**Finding the share of Sr replaced by La at which SrCa (CsCl type) reaches a target lattice parameter a**

For SrCa (CsCl type), the aim is to find the share of Sr replaced by La at which the lattice parameter a comes to 4.206 Å, within 0.010 Å, using PET-OMAD-S calculations in UPET. Within this work, runs are possible at 0, 25, 75 and 100 % and at no other settings.

At 75 %, the first run yields 4.274 Å. One run does not reveal in which direction a lower value lies, so a second run is made at 25 %. The result is 4.417 Å.

Drawing a straight line through the last two results puts the target at about 99 %, so the next run is at 100 %, the nearest setting available. It gives 4.212 Å. The tolerance is satisfied at this point, which concludes the search.

Gathered here, in order of execution, are all the runs discussed in the preceding paragraphs.

| share replaced (%) | a (Å) |
|---|---|
| 75 | 4.274 |
| 25 | 4.417 |
| 100 | 4.212 |